The question considered here is the biaxial strain in the (001) plane at which WMo (Cmme) attains an in-plane stress of 1.1 GPa, with a tolerance of 0.2 GPa. Calculations with SevenNet-0, carried out in SevenNet, are used to answer it. Calculations are available only at -1.5, -0.75, +0.75 and +1.5 %.

A first calculation at +1.5 % yields 1.7 GPa. The value obtained so far is too high. Since more stretching needs more tensile stress, the next setting is -0.75 %, which gives -1.6 GPa.

On a linear estimate from the last two points, the target would be met at about +1.09 %. A run at +0.75 %, the nearest setting available, gives 1.1 GPa. The result meets the target of 1.1 GPa within the tolerance, so the search stops after three runs.